Goal: a mean nearest-neighbour distance of 2.43 Å, with a tolerance of 0.01 Å. Candidates: 13 crystals that contain silicon. Method: revPBE in SIESTA 5.4.2, one crystal per run. Candidates with their known mean atomic mass:

```
candidate,mean atomic mass (u)
TiPdSi (F222),60.8
RuSi2 (fluorite),52.4
ZnSiN2 (P3m1),30.4
ZrTi2CoSi4 (Pm),44.8
Co3NiSi8 (Cmmm),38.3
InSi (rock salt),71.5
HfSi5Ge5C (Cm),57.8
Ni2PdPtSi4 (Pm),66.4
FeRuSi4 (R-3m),44.9
NiPdSiGe (Pmn2_1),66.5
NiPtRuSi6 (Imm2),58.2
NiPtSi (P6_3/mmc),94.0
Ru4Si3Ge (R3),70.1
```

Among crystals that contain silicon, those with a higher mean atomic mass mostly have a larger mean nearest-neighbour distance, according to earlier results. The choice follows that. To begin, Ni2PdPtSi4 was calculated. It gives 2.38 Å. Below target, so Ru4Si3Ge is chosen for its higher mean atomic mass of 70.1 u. It yields 2.43 Å. Done in two runs: this crystal is the one that was looked for.